Candidates: 11 crystals of space group Pm. The density of each is calculated in turn with PBE in VASP 6.6.1 until one reaches 5.59 g/cm³ within 0.10 g/cm³. For guidance, the already known mean atomic mass of the candidates is tabulated below.

| candidate | mean atomic mass (u) |
|---|---|
| Sc4BP3 | 35.4 |
| Sn3PbS4 | 86.4 |
| Be2Cd2S | 55.0 |
| SiC | 20.0 |
| BaTiO3 | 46.6 |
| Al5GaAs6 | 54.5 |
| SnO2 | 50.2 |
| Mg3CdSe4 | 62.7 |
| AlGa3P4 | 45.0 |
| Al3TlP4 | 51.2 |
| Al3S4I | 42.0 |

The choice of candidate follows a trend seen in earlier results for crystals of space group Pm. There, a higher mean atomic mass mostly comes with a higher density.

Starting with Mg3CdSe4, the calculated density is 4.78 g/cm³. To raise the value, a crystal with a higher mean atomic mass is taken: Sn3PbS4, at 86.4 u. Its result is 5.57 g/cm³. This crystal meets the target of 5.59 g/cm³ within tolerance. The search ends after two runs.